Which of the crystals that contain carbon has the wanted band gap

Of 10 crystals that contain carbon, one is sought whose band gap is 2.598 eV, within 0.100 eV. Runs use TPSS in Quantum ESPRESSO 7.5, one candidate after another. The structures used here were relaxed in advance at the PBEsol level. Below are the candidates and their already known mean atomic mass.

| candidate | mean atomic mass (u) |
|---|---|
| SiC (wurtzite) | 20 |
| WSi2C3 (P3m1) | 46 |
| Li4PC2N3 (Amm2) | 12 |
| KC (zinc blende) | 26 |
| ZrSiC2 (Cm) | 36 |
| ZrSiC2 (P6_3mc) | 36 |
| SiC (P3m1) | 20 |
| HfC (P6_3mc) | 95 |
| MoSiC2 (P3m1) | 37 |
| Si7C5 (P3m1) | 21 |

In earlier results for crystals that contain carbon, the band gap was mostly smaller where the mean atomic mass was higher. This rule, limited to crystals that contain carbon, informs the selection.

1. The search starts with HfC, whose band gap comes out at 0.000 eV.
2. That is too low, so next comes a crystal with a lower mean atomic mass: ZrSiC2 (Cm), at 36 u. It gives 0.438 eV.
3. The result falls short. Choosing a lower mean atomic mass leads to Li4PC2N3 (12 u), which gives 2.567 eV.

The crystal matches the target of 2.598 eV, so no further crystals need checking.